### Screening crystals that contain titanium for a target density of states near the Fermi level

We are given 11 crystals that contain titanium and need one with a density of states near the Fermi level of 0.33 states/eV per atom, to within 0.03 states/eV per atom. Candidates are calculated one by one using PBEsol in VASP 6.6.1.

Here are the candidates together with their volume per atom, taken from earlier calculations.

| candidate | structure | volume per atom (Å³) |
|---|---|---|
| Ti2Ni2Si3Ge | Pm | 13.6 |
| TiTaN2O | Fmmm | 11.3 |
| TiTa | P4/nmm | 17.1 |
| TiSiN2 | R-3m | 8.4 |
| TiCoPtRu | Pmmm | 13.2 |
| ZrTi2WN4 | P-3m1 | 10.3 |
| Ti2TaPdSi4 | Pmmm | 14.4 |
| TiPd2IrSi4 | Pm | 14.1 |
| Ti3WC4 | Pm-3m | 9.9 |
| Hf3TiN4 | Pm-3m | 10.9 |
| HfTi2CN2 | I4/mmm | 10.4 |

To guide the choice, we use a trend from earlier results for crystals that contain titanium: those with a larger volume per atom mostly have a higher density of states near the Fermi level.

1. Starting with ZrTi2WN4, the calculation gives a density of states near the Fermi level of 0.55 states/eV per atom.
2. Too high, then. Next is TiSiN2, whose volume per atom of 8.4 Å³ is smaller, and it yields 0.16 states/eV per atom.
3. Next, a linear estimate gives a volume per atom of about 9.2 Å³, and Ti3WC4, with 9.9 Å³, is the closest candidate left. It gives 0.32 states/eV per atom.

With this crystal the search ends after three runs.